**Screening crystals that contain zirconium for a chosen longitudinal speed of sound**

Our goal is to find, among 11 crystals that contain zirconium, a crystal with a longitudinal speed of sound of 7.04 km/s, to within 0.10 km/s. The longitudinal speed of sound is calculated with PBEsol in the unnamed code, one candidate at a time. The mean atomic mass is known for each crystal on the list:

```
candidate	mean atomic mass (u)
ZrHfO4 (Cmmm)	56
Ca3ZrHf2N6 (C2/m)	54
ZrTaSi2 (P4/mmm)	82
ZrTaNb2N4 (P4mm)	64
ZrCo2 (cubic Laves)	70
ZrMo3CN3 (Amm2)	54
ZrTiNb2N4 (P4mm)	48
ZrWC (P3m1)	96
ZrTaNbRu3 (P4mm)	111
ZrTiNbN3 (Imm2)	46
Zr5Al2C3 (R-3m)	55
```

Among crystals that contain zirconium, earlier results show that a higher mean atomic mass mostly comes with a lower longitudinal speed of sound. This guides which candidate we try next.

We start with ZrWC, and its longitudinal speed of sound comes out as 5.34 km/s.

With the value below the target, ZrTaNb2N4 is tried next for its lower mean atomic mass of 64 u. The result is 7.09 km/s.

So this crystal is the one we wanted, and we are done.